Among 16 crystals of space group C2/m, the workflow searches for one with a density of states near the Fermi level of 0.50 states/eV per atom within 0.01 states/eV per atom. The density of states near the Fermi level is obtained from rev-vdW-DF2 calculations in Quantum ESPRESSO, one candidate at a time. The mean atomic mass of each candidate is already known and is listed below.

| candidate | mean atomic mass (u) |
|---|---|
| CoAuAs4 | 93 |
| CuI2 | 106 |
| Zr2TiTe6 | 111 |
| TiPtSe4 | 93 |
| RuSe4 | 83 |
| PdSb2S6 | 60 |
| SiSI2 | 78 |
| CoAuSb4 | 124 |
| Si3PbC | 61 |
| Ge2Sn2Se3S3 | 72 |
| Ba2Ge2Se3S3 | 75 |
| PtMoTe4 | 134 |
| NbTe2 | 116 |
| PtMoS4 | 70 |
| CoAuBi4 | 182 |
| YCI | 76 |

Among crystals of space group C2/m, a higher mean atomic mass has mostly gone with a higher density of states near the Fermi level in earlier results. This trend guides the choice of candidates. Starting with PdSb2S6, the calculated density of states near the Fermi level is 0.30 states/eV per atom. The result is below the target. The search therefore moves to a crystal with a higher mean atomic mass, Zr2TiTe6 (111 u), which gives 0.36 states/eV per atom. Because the value is too low, the search turns to PtMoTe4, which has a higher mean atomic mass (134 u). The calculation gives 0.50 states/eV per atom. The search is complete after three runs, because this crystal matches the target within the tolerance.